### Search among films that contain ruthenium for a given surface energy

This search looks for a surface energy of 3.0 J/m², within 0.1 J/m², among 8 films that contain ruthenium. Each candidate is calculated in turn, using SevenNet-l3i5 in SevenNet 0.13.0.

Below is the mean nearest-neighbour distance for each candidate. These values come from earlier calculations.

```
candidate       crystal structure   film  mean nearest-neighbour distance (Å)
CoNiRuGe6(110)               Imm2  9.8 Å                               2.4333
NiRu(110)                  P4/mmm  9.1 Å                               2.5716
FeRu2Sn(110)              Heusler  6.5 Å                               2.5900
CoIrRu2(100)               I4/mmm  5.6 Å                               2.6494
AlRu3(010)                   Immm  6.5 Å                               2.5568
CoRuSi2(001)                 P2_1  9.1 Å                               2.3535
YRu2Si2(100)               I4/mmm  4.1 Å                               2.4539
NiPtRu2(010)                 C2/m  6.7 Å                               2.5027
```

The search relies on a rule for films that contain ruthenium. From earlier results, those with a larger mean nearest-neighbour distance mostly show a higher surface energy.

The first candidate is CoNiRuGe6(110). Its surface energy comes out as 0.8 J/m². The result is below the target. Next is CoIrRu2(100), whose mean nearest-neighbour distance is larger, at 2.6494 Å. It gives 3.0 J/m². This crystal meets the target of 3.0 J/m². The search ends here.